The band gap of ZnS (P6_3mc) is to be brought to 2.032 eV, within 0.002 eV, by adjusting the strain along [0001] under uniaxial stress. Each setting is calculated with PBE using VASP 6.6.1. Calculations are available only at the following settings: -1, 0, +1 and +2 %.

The first setting tried is +2 %, and the value there is 1.924 eV. The search proceeds to +1 % and obtains 1.979 eV. This follows from the first run, made at the edge of the range, having returned too low a value, which left only one side to explore. A linear estimate from the last two runs puts the target at about 0.0 %. The closest setting available is 0 %, and it gives 2.029 eV. The last step went the right way but not far enough, so the next run is at -1 %. It gives 2.033 eV. As this falls within the tolerance, the search is complete.